The question here is at which share of Cu replaced by Ag the density of CuScO2 (R-3m) reaches 5.05 g/cm³, within 0.05 g/cm³. I answered it with r2SCAN calculations in VASP 6.6.1. Only a fixed set of settings could be run, namely 0, 25, 50, 75 and 100 %.

My first calculation was made at 25 % and gave 4.80 g/cm³. Too low a value and no indication of direction led to a second run, at 75 %, which yielded 5.30 g/cm³.

From a straight line through the previous two runs, I estimated about 50 %. The nearest setting available was 50 %, where the value came out as 5.05 g/cm³. With this value inside the tolerance, I ended the search, having made three runs.

The complete sequence of runs is given below.

```
share replaced (%)  density (g/cm³)
25                             4.80
75                             5.30
50                             5.05
```